Target: a band gap of 0.640 eV for GaInCu2O4 (P-3m1), give or take 0.010 eV. The setting to find is the pressure. Calculations are done with PBEsol in VASP. The available settings are 0, 3, 6, 9 and 12 GPa. There are no runs at any other setting.

First run, at 6 GPa: 0.584 eV. That is too low, and one run does not tell us which way to go. So a second run at 0 GPa: it gives 0.459 eV. A linear estimate from the last two runs gives about 8.7 GPa. The closest available setting is 9 GPa, and it gives 0.635 eV. That is within the tolerance, so the search stops here.